# Volume per atom required for a given pressure of B (bcc)

The aim is to find the volume per atom at which B (bcc) has a pressure of -13 GPa, within 1 GPa. The pressure is calculated with LDA in the unnamed plane-wave code. For this search, runs are limited to 5.46, 6.144, 6.172, 6.41 and 6.647 Å³.

The search starts at 6.144 Å³, which gives -8 GPa. With the result too high, the search turns to the side indicated by physics: a smaller volume means a higher pressure. Accordingly, 6.41 Å³ is run next and returns -16 GPa. Between 6.144 Å³ and 6.41 Å³ the value crosses the target. At 6.172 Å³ the result is -9 GPa. No available setting meets the target. The neighbouring settings 6.172 Å³ and 6.41 Å³ give results on either side of -13 GPa, both outside the tolerance. Closest is 6.41 Å³, with -16 GPa. Linear interpolation between the two places the target at about 6.308 Å³.